Using rigid-ion Morse in LAMMPS 22 Jul 2025, we search for the share of Ba replaced by Sr at which the lattice parameter a of Ba2ZrSnO6 (P4/mmm) equals 4.158 Å within 0.002 Å. Runs are possible only at 0, 25, 50, 75 and 100 %.

We start at 75 % and obtain 4.136 Å.

The value is too low, but a single run cannot tell which way to move. At 50 % we get 4.147 Å.

The last two runs, joined by a straight line, point to about 25 %. The nearest setting available is 25 %, which gives 4.158 Å.

The target, 4.158 Å, is met within tolerance. Search complete.